Calculations with MACE-MPA-0+D3(BJ) in MACE 0.3.16 determine the share of Si replaced by Ge that brings the lattice parameter a of SiO2 (P6_322) to 5.1086 Å within 0.0090 Å. Only the settings 0, 25, 50, 75 and 100 % are available for runs.

At 75 %: 5.1339 Å. The value is too high, and the direction is not yet known. A second run at 50 % gives 5.0866 Å. The target 5.1086 Å lies between the results for 50 % and 75 %, yet both miss the tolerance. The nearest is 50 %, at 5.0866 Å. Interpolating linearly gives roughly 62 %.